Sc2AlGaO6 (Cm): setting the lattice parameter b by varying the pressure

The aim is to find the pressure that brings the lattice parameter b of Sc2AlGaO6 (Cm) to 3.1562 Å, with a tolerance of 0.0040 Å. Runs were done with PBE in VASP. Calculations can be carried out at 0, 2.5, 5 and 7.5 GPa only.

The first run, at 0 GPa, gives 3.2048 Å. The value so far is too high. Since pressure usually shortens the lattice parameters, the next run uses 2.5 GPa, which gives 3.1792 Å. A straight line through the last two runs reaches the target at about 4.7 GPa. The nearest available setting is 5 GPa, which gives 3.1554 Å. That lies within the tolerance, and no further runs were needed.